# Tuning the density of CeMo2Si2C (P4/mmm) by biaxial strain in the (110) plane

This search looks for the biaxial strain in the (110) plane at which the density of CeMo2Si2C (P4/mmm) hits 7.02 g/cm³ to within 0.01 g/cm³, using PBEsol as implemented in CP2K 2026.2. The setup allows runs at 0, +0.5, +1 and +1.5 % and at nothing in between.

Our first setting is 0 %. It gives 7.10 g/cm³.

The current result is too high. It helps to recall that stretching a crystal usually lowers its density. Following that, we moved to +1 %, with a result of 7.02 g/cm³. The result lies within the tolerance, and we stop the search at this point.